Picking one of the cadmium-doped crystals by its maximum gap near the Fermi level

The goal is a maximum gap near the Fermi level of 4.245 eV, within 0.200 eV. The candidates are 14 cadmium-doped crystals. We calculate them one after the other with r2SCAN, using the unnamed plane-wave code.

Earlier calculations provide one more number per candidate, the distance to the site's neighbours. See the table.

```
candidate   crystal structure                      defect  mean distance to neighbours (Å)
Sc3In2N5                 R-3m  Cd-doped, cell of 30 atoms                             2.40
KZn2BBr2O3                R32  Cd-doped, cell of 63 atoms                             2.17
AlIn5AsP5                P3m1  Cd-doped, cell of 48 atoms                             2.59
AgInTe2                 I-42d  Cd-doped, cell of 32 atoms                             2.83
MgGaInO4                  R3m  Cd-doped, cell of 28 atoms                             2.27
Pt2Bi2O7                Fd-3m  Cd-doped, cell of 44 atoms                             2.44
GaInAs2                   R3m  Cd-doped, cell of 28 atoms                             2.64
Al2TeC                    R3m  Cd-doped, cell of 64 atoms                             2.17
ScGaCu2O4               P-3m1  Cd-doped, cell of 32 atoms                             2.24
ZnSe              zinc blende  Cd-doped, cell of 54 atoms                             2.61
YGaO3                    Pnma  Cd-doped, cell of 40 atoms                             2.17
CuBSe2                  I-42d  Cd-doped, cell of 40 atoms                             2.58
ZrO2                 P4_2/nmc  Cd-doped, cell of 48 atoms                             2.19
ZnHg2Te3                   C2  Cd-doped, cell of 24 atoms                             2.78
```

For cadmium-doped crystals, earlier results show that a larger distance to the site's neighbours mostly goes with a smaller maximum gap near the Fermi level. We use this to pick the next candidate. We start with Cd-doped GaInAs2. Its maximum gap near the Fermi level comes out as 0.242 eV. The result is too low, so we go to a smaller distance to the site's neighbours. The next candidate is Cd-doped KZn2BBr2O3 (distance to the site's neighbours 2.17 Å). We get 4.140 eV. The search ends here, after two runs. This is the crystal we looked for.